Among 13 crystals that contain nitrogen, one with a Fermi velocity of 8.3 ×10⁵ m/s, within 0.2 ×10⁵ m/s, is wanted. The calculations are done with PBEsol in ABINIT, candidate by candidate. For the structure relaxation, PBE was used, which is not the method behind the values shown here. The following table shows the known mean atomic mass of each candidate.

| candidate | structure | mean atomic mass (u) |
|---|---|---|
| NbMoCN | P3m1 | 54 |
| ZrPbSbN | P3m1 | 109 |
| Zr2CN | P4/mmm | 52 |
| InBiN2 | P4/mmm | 88 |
| NbN | wurtzite | 53 |
| TiMoN2 | P-6m2 | 43 |
| NbN | rock salt | 53 |
| NbCrCN | P3m1 | 43 |
| VN | rock salt | 32 |
| NbN | NiAs type | 53 |
| HfPbSbN | P3m1 | 130 |
| Nb2CN | Imm2 | 53 |
| MoN | NiAs type | 55 |

Among crystals that contain nitrogen, earlier results suggest that the Fermi velocity is mostly higher when the mean atomic mass is higher. The search makes use of this trend.

We begin with InBiN2. Its Fermi velocity comes out as 6.8 ×10⁵ m/s.

That is too low. Moving to a higher mean atomic mass, we take ZrPbSbN, whose mean atomic mass is 109 u. Its result is 7.8 ×10⁵ m/s.

Drawing a straight line through the previous two points, the target should be near a mean atomic mass of 120 u. The nearest remaining candidate is HfPbSbN, at 130 u, which gives 8.2 ×10⁵ m/s.

This crystal is the one we were looking for, so the search ends after three runs.